Candidates: 12 crystals of space group Cm that contain nitrogen. Wanted: a band gap of 0.56 eV, tolerance 0.08 eV. The band gap is computed candidate by candidate with PW91 in SIESTA. The crystal structures were relaxed beforehand with PBEsol. Already available for all candidates: the mean atomic mass.

| candidate | mean atomic mass (u) |
|---|---|
| WMoN3F3 | 47.35 |
| InB2PN2 | 32.57 |
| Sc2Al3Ga2N7 | 29.17 |
| Y2Sc2Al3N7 | 31.91 |
| Sc2Al3In2N7 | 35.61 |
| HfTi2Nb3C3N3 | 52.58 |
| Y3Al3In2N8 | 43.09 |
| SiGe3Sn2N8 | 42.53 |
| Ga6PN5 | 43.28 |
| Y2ScGaN4 | 43.56 |
| GaB2PN2 | 25.06 |
| GaInN2 | 53.14 |

The search relies on earlier results for crystals of space group Cm that contain nitrogen. In these, the band gap is mostly smaller where the mean atomic mass is higher.

Starting candidate: Y2Sc2Al3N7, with 0.94 eV. Too high. So the next pick has a higher mean atomic mass. Sc2Al3In2N7, with 35.61 u, gives 2.30 eV. The result for Sc2Al3In2N7 moved away from the target, against the rule of thumb. The mean atomic mass is not all that counts. The search goes on. As the last result is too high, GaInN2, with a higher mean atomic mass (53.14 u), was calculated next and gave 0.57 eV. This is the crystal that was looked for. The search ends here.